# Searching crystals that contain tellurium for a wanted mean nearest-neighbour distance

Our question: which of 11 crystals that contain tellurium has a mean nearest-neighbour distance of 2.682 Å, within 0.030 Å? We calculate the mean nearest-neighbour distance for one candidate at a time, with SG4 in VASP 6.6.1.

The table below lists the mean atomic mass of each candidate. These values are already known.

```
candidate,mean atomic mass (u)
BaSrTe2 (R-3m),120.04
Mg5ZnTe6 (P-31m),79.38
PtSnTe4 (P2/m),137.36
HgTe (zinc blende),164.09
Al2CuAgTe4 (I-4),91.97
TeO3 (R-3c),43.90
Bi2TeO6 (Cmce),71.28
Al2InAgTe4 (I-4),98.38
AlInTe2 (I4/mcm),99.25
AlAgTe2 (P-4m2),97.51
CdCu2SnTe4 (I-42m),108.58
```

We can use a trend seen in crystals that contain tellurium. Those with a higher mean atomic mass mostly have a larger mean nearest-neighbour distance.

We begin with HgTe. Its calculated mean nearest-neighbour distance is 2.821 Å. Too high, so the next pick has a lower mean atomic mass. That is BaSrTe2, at 120.04 u, and it comes out at 3.360 Å. The result for BaSrTe2 moved away from the target. This goes against the rule of thumb. So the mean atomic mass is not all that counts. We carry on. Since the value exceeds the target, the next candidate should have a lower mean atomic mass. This is Bi2TeO6, at 71.28 u, which yields 2.071 Å. Fit a straight line to the last two points. The target falls at a mean atomic mass of roughly 94.39 u. We pick Al2CuAgTe4 (91.97 u), the nearest one left. We get 2.599 Å. A linear estimate gives a mean atomic mass of about 95.22 u. We choose AlAgTe2, whose mean atomic mass of 97.51 u is the closest remaining. The calculation gives 2.667 Å. We have found the crystal we were looking for. The search is over.